Which of 10 crystals of three elements has a minimum direct gap of 1.41 eV, to within 0.20 eV? To answer this, the minimum direct gap is calculated candidate by candidate with G0W0@PBE, using VASP. All calculations start from crystal structures that had been relaxed beforehand with r2SCAN. To guide the search, we use the mean atomic mass, which is known for each candidate and is shown below.

```
candidate                  mean atomic mass (u)
In3AsP2 (Cm)                              80.22
Zn3CdO4 (Cm)                              46.57
Si3GeO8 (C2)                              23.74
PbTiO3 (cubic perovskite)                 60.61
GaHO2 (Pnnm)                              25.68
TlGeI3 (R3m)                             131.54
NaBiSe2 (R-3m)                            97.48
HfSnO4 (Pnc2)                             60.20
LaTeCl (P4/nmm)                          100.65
Ga3InP4 (P3m1)                            55.99
```

Among crystals of three elements, a higher mean atomic mass has in earlier results mostly gone together with a smaller minimum direct gap. The search uses this to decide which candidate to try.

1. The first candidate is Si3GeO8, for which the minimum direct gap comes out as 8.17 eV.
2. This is too high, so the next candidate should have a higher mean atomic mass. We choose TlGeI3, whose mean atomic mass is 131.54 u, and obtain 1.44 eV.

This crystal thus meets the target within the tolerance, which concludes the search after two runs.